## Finding a wanted bulk modulus among crystals of 5 elements

Among 11 crystals of 5 elements, I wanted to find one with a bulk modulus of 54 GPa, allowing 2 GPa. Rather than calculating all of them, I computed the bulk modulus with PET-MAD-S 1.6 in UPET for one candidate after another.

The following table summarises the mean nearest-neighbour distance of each candidate, taken from calculations carried out earlier.

```
candidate      structure  mean nearest-neighbour distance (Å)
Si3Ge4SnPbC           Cm                               2.2856
MgZn4Cd3Se3S5         Cm                               2.4154
GeSnBi2Sb2Te8       C2/m                               3.0227
BaSrZn2N2F2         P4mm                               2.2934
NaLaZn3CdP4           Pm                               2.5421
MgZn2CdSe2S2       P-42m                               2.4329
Na2HgSiTeSe3          Cm                               2.5145
Al5In2SbAsP5          Cm                               2.4207
MgZn3Si2Sn2N8         C2                               1.8703
Al4In6SbAs8P          P1                               2.5268
Al2Ga2SbAsP2          Pm                               2.4178
```

For crystals of 5 elements, previous results indicate that the bulk modulus is mostly lower when the mean nearest-neighbour distance is larger. This tells me which candidate to take next.

I began with Na2HgSiTeSe3, for which the bulk modulus comes out as 26 GPa. The result is below the target. Moving to a smaller mean nearest-neighbour distance, I took BaSrZn2N2F2, at 2.2934 Å, which gives 81 GPa. On a linear estimate, the target corresponds to a mean nearest-neighbour distance of about 2.4019 Å. Among the candidates not yet tried, MgZn4Cd3Se3S5 is closest with 2.4154 Å. Its result is 61 GPa. A linear estimate from the last two results places the target near a mean nearest-neighbour distance of 2.4581 Å. The closest remaining candidate is MgZn2CdSe2S2 (2.4329 Å), which gives 60 GPa. In all, I made four runs in this search. On the evidence of those runs and of the rule by which candidates were chosen, the crystal I was seeking should have a mean nearest-neighbour distance between 2.4329 Å and 2.5145 Å, but no candidate left untried lies in that interval. The closest value among my results was 60 GPa, obtained for MgZn2CdSe2S2.